At which share of Te replaced by Se does the Poisson's ratio of NaSc2AgTe4 (P4/mmm) come to 0.2878, within 0.0009? We answer this with calculations using PET-MAD-S 1.6 in UPET 0.3.1. We restrict the calculations to the settings 25, 50, 75 and 100 %, since the setup admits no others.

We start at 100 % and obtain 0.2672.

With the first setting at the edge of the range and its value too low, the search has only one direction to go. It proceeds to 50 %, which gives 0.2875.

With this result inside the tolerance around the target of 0.2878, the search concludes after two runs.